The task is to find which of 11 crystals that contain oxygen has a density of 8.085 g/cm³, within 0.200 g/cm³. The density is calculated for one candidate at a time with PW91 in VASP 6.6.1. For all candidates, the mean atomic mass is known beforehand:

```
candidate  structure  mean atomic mass (u)
CdO        rock salt                    64
TiO2        P4_2/mnm                    27
BaO2          I4/mmm                    56
Ag2O           Pn-3m                    77
Li3BrO         Pm-3m                    23
Al2O3           R-3c                    20
Sr3SnO         Pm-3m                    80
HfO2          rutile                    70
Eu2O3          P-3m1                    70
BPO4             I-4                    18
HfO2          P2_1/c                    70
```

Among crystals that contain oxygen, a higher mean atomic mass mostly goes with a higher density, according to earlier results. This guides the choice of candidates.

The first run, for CdO, yields a density of 7.828 g/cm³. Since the value is below the target, a crystal with a higher mean atomic mass is chosen next. This is Eu2O3, at 70 u, and it gives 7.956 g/cm³. With this value inside the tolerance, the crystal is the one sought, and the workflow finishes after two runs.